Which biaxial strain in the (100) plane gives the density we want for LaMnSi2 (Cmcm)

We want the biaxial strain in the (100) plane at which LaMnSi2 (Cmcm) has a density of 5.73 g/cm³, to within 0.01 g/cm³. To find it we run PET-OMat-S in UPET at several settings. Calculations can be done at -3, -2, -1 and 0 %, and at no other setting.

We start at 0 % and get 5.59 g/cm³.

Our last value was too low, and since stretching a crystal usually lowers its density, we know where to look next. The run at -2 % gives 5.73 g/cm³.

The result lies within the tolerance, and we stop the search at this point.